The aim is to find, among 14 crystals of space group P4/mmm, one whose elastic constant C13 comes to 90.0 GPa, within 5.0 GPa. I ran PET-OMAD-S in UPET 0.3.1 for one candidate at a time. Each candidate's volume per atom is known from earlier calculations and is given in the following table.

| candidate | volume per atom (Å³) |
|---|---|
| GaAgTeSe | 21.99 |
| MgHgS2 | 19.03 |
| HfNb2N3 | 10.83 |
| Cs2AgSbI6 | 42.12 |
| YTi2S4I | 24.66 |
| TiNbAl2Ru4 | 13.99 |
| RbCu4S3 | 17.34 |
| Ta3Al5 | 16.02 |
| TiAlN2 | 8.98 |
| Cd2SeS | 21.08 |
| Ta3Si5 | 14.80 |
| CdSnTeSe | 26.58 |
| HgSnSe2 | 24.17 |
| Li2MgBi | 20.50 |

I chose candidates using a trend from earlier results for crystals of space group P4/mmm. Within this group, a larger volume per atom is mostly accompanied by a lower elastic constant C13.

For the first candidate, TiNbAl2Ru4, I obtained 133.0 GPa. That is too high, so I moved to a crystal with a larger volume per atom: Cd2SeS, at 21.08 Å³. It gave 44.3 GPa. From a linear estimate through the last two results, the target lies near a volume per atom of 17.43 Å³. The closest remaining candidate is RbCu4S3, at 17.34 Å³. It gave 38.4 GPa. With RbCu4S3 the value moved away from the target, which the rule of thumb did not predict. The volume per atom is not the whole story, and I continued. Since the result was too low, the next candidate needed a smaller volume per atom. I chose Ta3Si5, with 14.80 Å³, and got 157.7 GPa. The last two results place the target at a volume per atom of about 16.24 Å³ on a straight line. Nearest among the remaining crystals is Ta3Al5 (16.02 Å³), which gave 90.1 GPa. This crystal is the one I was looking for, so the search ends here.